You wanted to know which of the 10 films that contain calcium has an ionisation energy of 7.534 eV, within 0.100 eV. Since the ionisation energy has to be calculated for one candidate at a time, I ran them one after another with PBE in CP2K 2026.2.

Each candidate's band gap was already available from earlier calculations, and the table below lists them.

```
candidate	crystal structure	film	band gap (eV)
SrCa2Br2F4(110)	–	10 Å, Br at the surface	4.28
CaTa2O6(100)	P4_2/mnm	7.4 Å	3.26
SrCaTi2O6(100)	–	8 Å, O at the surface	2.40
Ca2HN(11-20)	P-3m1	7.0 Å	0.91
Sr2Ca2H7Cl(010)	–	14 Å, Cl at the surface	3.23
CaBr2(001)	–	11 Å, Ca at the surface	4.07
Sr2Ca2H7F(010)	–	14 Å, F at the surface	3.06
CaCd2As2(11-20)	P-3m1	8.9 Å	0.40
SrCaAl4Si4(11-20)	–	8 Å, Ca at the surface	0.58
CaF2(111)	fluorite	12.6 Å	6.72
```

Among films that contain calcium, a larger band gap has mostly gone with a higher ionisation energy in earlier results, which helped decide which candidate to try.

The first candidate was SrCaTi2O6(100), with an ionisation energy of 6.177 eV. The value fell short, so I went on to CaBr2(001), whose band gap of 4.07 eV is larger. It came out at 6.368 eV. Being too low, the result pointed to a crystal with a larger band gap. That was SrCa2Br2F4(110), at 4.28 eV, with a result of 7.520 eV. That makes this crystal the one being looked for, and the search stops here.